At which pressure does the density of ScB2 (P6/mmm) reach 3.717 g/cm³, within 0.010 g/cm³? Calculations with r2SCAN in GPAW answer this. Settings other than 0, 3, 6 and 12 GPa are not available.

At 0 GPa, the first result is 3.669 g/cm³. So far the value is too low, and pressure raises the density. This points to 6 GPa, which gives 3.777 g/cm³.

A straight line through the last two runs reaches the target at about 2.7 GPa. The nearest available setting, 3 GPa, gives 3.724 g/cm³. The result is within the tolerance, so the search stops here, after three runs.